Search over biaxial strain in the (100) plane for a set effective hole mass of Cu2HgI4 (I-42m)

Search for the biaxial strain in the (100) plane that brings the effective hole mass of Cu2HgI4 (I-42m) to 1.414 mₑ, within 0.020 mₑ, using GFN1-xTB calculations in tblite. We are restricted to -2.4, -1.2, 0, +1.2 and +2.4 %. Any other setting cannot be run.

Starting at -2.4 % gives 1.199 mₑ. A value below the target at the end of the range leaves only one direction open. The run with 0 % comes next and gives 1.343 mₑ. Drawing a straight line through the last two points puts the target near +1.2 %. The closest setting on offer is +1.2 %. Result: 1.425 mₑ. This is close enough to 1.414 mₑ, so the search ends here, after three runs.

All runs described above are listed below in the order in which they were made.

```
strain (%)  hole mass (mₑ)
-2.4                 1.199
0                    1.343
1.2                  1.425
```